The task is to find the strain along [1-100] under uniaxial stress at which the maximum zone-centre phonon frequency without LO shift of WS2 (P6_3/mmc) reaches 448.17 cm⁻¹, within 0.70 cm⁻¹. This is answered by calculations with GFN1-xTB in tblite. The settings for which runs can be made are limited to 0, +1.5, +3 and +4.5 %. Values between or beyond these cannot be calculated.

A first run is made at 0 %. It gives 449.74 cm⁻¹. The first run, at the extreme setting, gave a value that was too high, which leaves only one direction open. The run at +1.5 % comes next and yields 446.12 cm⁻¹. Since 0 % and +1.5 % are adjacent settings whose results enclose the target of 448.17 cm⁻¹, and neither lies within the tolerance, no suitable setting exists. The best available is 0 %, giving 449.74 cm⁻¹. A linear estimate between the two results puts the target at about +0.7 %.